## Choosing the pressure that gives Mg2ZnCdO4 (P4/mmm) a target maximum zone-centre phonon frequency without LO shift

The task: find the pressure at which Mg2ZnCdO4 (P4/mmm) has a maximum zone-centre phonon frequency without LO shift of 610.8 cm⁻¹, give or take 3.0 cm⁻¹. Each trial is a PBEsol calculation run in GPAW 26.7.0. The available settings are limited to 0, 3, 6 and 12 GPa.

Run one is at 0 GPa and yields 546.5 cm⁻¹.

We began at one end of the range and got a value below the target. The search can only continue in one direction now. Trying 6 GPa gives 580.2 cm⁻¹.

From the last two results, a straight line suggests about 11.4 GPa. So we try 12 GPa, the nearest available setting. The result is 610.8 cm⁻¹.

This meets the target of 610.8 cm⁻¹ within the tolerance, which took three runs in all.

For reference, here are all the runs from this exercise, in the order they were carried out.

\begin{tabular}{lr}
\hline
pressure (GPa) & max. phonon at Γ, no LO shift (cm⁻¹) \\
\hline
0 & 546.5 \\
6 & 580.2 \\
12 & 610.8 \\
\hline
\end{tabular}